This search looks for the share of Sc replaced by In at which the lattice parameter b of CuScO2 (R-3m) comes to 3.287 Å, to within 0.005 Å. PBEsol calculations, run in GPAW. We can compute at 0, 33.3, 66.7 and 100 %, and at no setting in between.

At 0 % the result is 3.198 Å. Starting at an end of the range gave a value that was too low. That leaves settings on one side only. The next run uses 66.7 % and gives 3.272 Å. Moving further in the same direction, to 100 %: 3.299 Å. Result of the search: no setting fits. The neighbours 66.7 % and 100 % bracket 3.287 Å, but both lie outside the tolerance. Closest is 100 % with 3.299 Å. A straight line through both results crosses 3.287 Å at roughly 85 %.